We want to find the strain along [001] under uniaxial stress at which FeNi6Pt (P4/mmm) has a density of 10.778 g/cm³, allowing 0.004 g/cm³ either way. Each run is a calculation with PBE in VASP. Runs are available at -1.5, -0.75, 0, +0.75 and +1.5 % and at no other settings.

We start at 0 % and get 10.738 g/cm³. The value so far is too low. We know that stretching a crystal usually lowers its density, so the next setting to try is −1.5 %. It gives 10.777 g/cm³. That result is close enough to 10.778 g/cm³, and we can stop.